# Matching a set work function across films that contain silicon

The target is a work function of 4.19 eV, within 0.05 eV. The candidates are 8 films that contain silicon. One candidate at a time is calculated with PBEsol in the unnamed code. The mean nearest-neighbour distance of every candidate is known from earlier calculations. It is listed below.

```
candidate        crystal structure                     film  mean nearest-neighbour distance (Å)
NiSi2(111)                fluorite                   12.4 Å                                 2.31
Zr2Ti3Si10(001)                  –  11 Å, Zr at the surface                                 2.54
NiPt3Si4(010)               P2_1/m                    3.5 Å                                 2.29
HfPtSi(110)                   Pnma                   10.0 Å                                 2.49
CoNi2PtSi4(010)                  –  12 Å, Co at the surface                                 2.26
Si4C(010)                     C2/m                    7.0 Å                                 1.98
YMnSi(100)                  P4/nmm                    3.9 Å                                 2.50
CoAuSi2(100)                Pmn2_1                    5.2 Å                                 2.26
```

Among films that contain silicon, a larger mean nearest-neighbour distance mostly goes with a smaller work function. This rule comes from earlier results. It is used to pick the next candidate.

Candidate one is NiSi2(111). The calculated value is 4.59 eV. The value is too high. The search moves to a larger mean nearest-neighbour distance. For HfPtSi(110), with 2.49 Å, the result is 4.18 eV. With this result the search is complete after two runs. This crystal is the answer.